Sought: the biaxial strain in the (010) plane at which the maximum atomic spin moment of Fe2NiPt (Pmmm) reaches 2.870 μB, within 0.005 μB. This is answered by calculations with PBEsol in CP2K. No settings other than -1.6, -0.8, 0, +0.8 and +1.6 % are available for runs.

First, +1.6 % is tried, giving 2.932 μB. The result from the first run, made at one end of the settings, is too high. The search is thus confined to one side, and +0.8 % follows. The value obtained is 2.907 μB. Progress was made in the right direction, but more is needed. A run at 0 % gives 2.881 μB. The step went the right way and fell short, so -0.8 % is tried next. It gives 2.856 μB. The results of -0.8 % and 0 %, two neighbouring settings, lie on either side of 2.870 μB. Neither is within the tolerance, so no setting is found. The nearer result is that of 0 %, 2.881 μB. Interpolating linearly gives an estimate of about -0.35 %.